## The strain along [010] under uniaxial stress required for a chosen density in HfO2 (Pca2_1)

Question: at which strain along [010] under uniaxial stress does the density of HfO2 (Pca2_1) reach 10.615 g/cm³, within 0.006 g/cm³? We answer it with calculations using PBEsol in Quantum ESPRESSO. The available settings are -2.4, -1.6, -0.8 and 0 %. There are no runs at any other setting.

Starting point: 0 %, which gives 10.582 g/cm³. Current value: too low. The physics says that stretching a crystal usually lowers its density, so the next setting is -1.6 %, and it yields 10.657 g/cm³.

On a straight line through the last two results, the target sits at about -0.70 %. At -0.8 %, the nearest setting, we get 10.619 g/cm³. That meets the target of 10.615 g/cm³ within the tolerance, which ends the search.